# Pressure and the mean nearest-neighbour distance of Ni3Pd (Cmmm)

Task: find the pressure at which Ni3Pd (Cmmm) has a mean nearest-neighbour distance of 2.4600 Å (tolerance 0.0040 Å). Method: MEAM, in LAMMPS 22 Jul 2025. Restriction: the setting is limited to 0, 4, 8 and 16 GPa.

At 0 GPa, the first run gives 2.4799 Å.

It is known that pressure usually brings the atoms closer together. With the value too high, the search moves to 8 GPa, which gives 2.4405 Å.

Estimate (straight line, last two runs): 4.0 GPa. Available setting closest to it: 4 GPa, with 2.4591 Å.

That meets the target of 2.4600 Å within the tolerance, so no further run is needed.